Determination of the pressure at which NaOH (P2_1/m) attains a target density

For NaOH (P2_1/m), the pressure giving a density of 2.61 g/cm³, with a tolerance of 0.03 g/cm³, was searched for. The calculations were carried out at the PBEsol level using the unnamed code. No runs can be carried out except at -1, 0, 0.3, 0.7, 1.5, 5, 7.5 and 10 GPa.

The first run, at 1.5 GPa, gave 2.23 g/cm³.

So far the result is too low. It is known that pressure raises the density. Accordingly, 7.5 GPa is chosen as the next setting, and 2.59 g/cm³ is obtained.

The target of 2.61 g/cm³ is thus met within the tolerance, and the search is ended after two runs.